Finding the pressure that gives Fe3Pt (Cu3Au type) a wanted maximum zone-centre phonon frequency without LO shift

Question: what pressure gives Fe3Pt (Cu3Au type) a maximum zone-centre phonon frequency without LO shift of 294 cm⁻¹, within 2 cm⁻¹? Runs at several settings with PBE in VASP 6.6.1 answer it. The available settings are 0, 3, 6, 9 and 12 GPa. Runs at other values are not possible.

At 0 GPa the result is 272 cm⁻¹.
Next run: 6 GPa, which gives 288 cm⁻¹. It was chosen because the first run used a setting at one end of the range and gave too low a value, so all remaining candidates lie on one side.
A straight line through the last two runs reaches the target at about 8.2 GPa. The nearest available setting is 9 GPa, which gives 295 cm⁻¹.
The result falls within the tolerance. No further runs are needed.